The question here is at which pressure the lattice parameter c of Mg2Cd4Se3S3 (P3m1) reaches 20.0693 Å, within 0.0400 Å. We answer it with calculations using PET-MAD-S 1.6 in UPET. Keep in mind that runs exist for 0, 2, 4, 6 and 8 GPa only.

The first run, at 0 GPa, gives 20.5220 Å. We know that pressure usually shortens the lattice parameters. With the value too high, the next run uses 2 GPa and gives 20.2899 Å. The last two runs, joined by a straight line, point to about 3.9 GPa. The nearest available setting is 4 GPa. It gives 20.0883 Å. The result lies within the tolerance, and no further runs are needed.